**Identifying a crystal of specified volume per atom among crystals that contain boron**

The question addressed is which of 13 crystals that contain boron reaches a volume per atom of 9.1 Å³, within 0.5 Å³. The volume per atom is obtained candidate by candidate from PW91 calculations in SIESTA. The candidates are listed below together with their mean atomic mass, which is known beforehand.

```
candidate   structure  mean atomic mass (u)
ZrB2           P6/mmm                 37.61
BAs         rock salt                 42.87
InBP2           P-4m2                 46.89
ScGa2B3As6       P3m1                 55.53
YAg2B2C        I4/mmm                 56.38
ScAl2BN4           Pm                 20.72
HfB2           P6/mmm                 66.70
B2PN              R3m                 16.65
AlBN2              Cm                 16.45
AlIn2BN4          I-4                 40.43
BC2N           P222_1                 12.21
AlBN2            P3m1                 16.45
BN           wurtzite                 12.41
```

In earlier results for crystals that contain boron, the crystals with a higher mean atomic mass mostly also have a larger volume per atom. The search makes use of this.

For ScAl2BN4, the first candidate, the volume per atom comes out as 10.2 Å³.

Since the result is too high, the search moves to a lower mean atomic mass. The candidate AlBN2 (Cm), whose mean atomic mass is 16.45 u, gives 8.9 Å³.

Accordingly, this is the crystal sought, and the search is concluded.